Searching crystals that contain gallium for a wanted minimum direct gap

Using ABINIT with revPBE, candidates from 9 crystals that contain gallium are calculated one by one until the minimum direct gap matches 1.23 eV within 0.10 eV. Structures were not relaxed with the method used here but earlier, with PBEsol. Each candidate's mean atomic mass is given below. It does not need to be calculated:

```
candidate    structure  mean atomic mass (u)
ZnGaTlO4           R3m                  57.6
MgAlGaO4          Imma                  26.4
GaN           wurtzite                  41.9
Al3Ga3In2N8         Pm                  39.5
Al3Ga2BN6         P31m                  26.3
Y2Al3Ga3N8          Pm                  36.2
Sc3GaInN5         I4mm                  38.9
AlGaInP3          P3m1                  50.7
Sc2Al3Ga3N8         Pm                  30.8
```

The choice is guided by earlier results for crystals that contain gallium, where a smaller minimum direct gap is mostly found together with a higher mean atomic mass.

As a first candidate, Al3Ga2BN6 gives 3.43 eV. Too high. A higher mean atomic mass is needed, so GaN (41.9 u) is next, giving 2.07 eV. Taking a straight line through the last two points, the target falls at a mean atomic mass of about 51.5 u. Nearest among the rest is AlGaInP3 at 50.7 u, giving 1.21 eV. This crystal matches the target of 1.23 eV within the tolerance, so it is the one we were looking for.